# Finding the biaxial strain in the (001) plane that gives V (bcc) the wanted in-plane stress

The task was to determine the biaxial strain in the (001) plane that brings the in-plane stress of V (bcc) to 2.45 GPa within 0.30 GPa. I used PBEsol in the unnamed plane-wave code for this. Only the settings -1, -0.5, +0.5 and +1 % can be run, and no values in between.

The calculation at -1 %, the first of the series, gave -2.66 GPa.

It is known that more stretching needs more tensile stress. As the value was too low, the next run used -0.5 %, and the result was -1.27 GPa.

On a straight line through the two latest runs, the target falls at about +0.84 %. The run at +1 %, the closest available, gave 2.44 GPa.

With this result the target is met within the tolerance, after three runs.